The task is to find a crystal with a density of 3.90 g/cm³, within 0.10 g/cm³, among 10 crystals that contain silicon. Each candidate is calculated separately with PET-OMAD-S in UPET. The following table gives the known mean atomic mass of each candidate.

| candidate | structure | mean atomic mass (u) |
|---|---|---|
| PtIrSiGe | Pm | 122.00 |
| Al7Si | P4/mmm | 27.12 |
| Si2Ge3Sn3 | Pmm2 | 78.77 |
| Si2C | Imma | 22.73 |
| BaMg4Si3 | P4/mmm | 39.85 |
| ZrSiC2 | R3m | 35.83 |
| SrZnPdSi2 | I-4m2 | 63.12 |
| Si5Ge3 | P1 | 44.79 |
| SiGe2P4 | P2_1/m | 42.46 |
| Cu2HgSiS4 | I-42m | 60.50 |

Earlier work on crystals that contain silicon shows a common tendency. Those with the higher mean atomic mass mostly also have the higher density. The next candidate is chosen with this in mind.

For SrZnPdSi2, the first candidate, the calculation yields 5.81 g/cm³. Too high a result points to a crystal with a lower mean atomic mass. The choice is Si5Ge3, with 44.79 u. It yields 3.93 g/cm³. Si5Ge3 meets the target of 3.90 g/cm³ with 3.93 g/cm³, after two runs.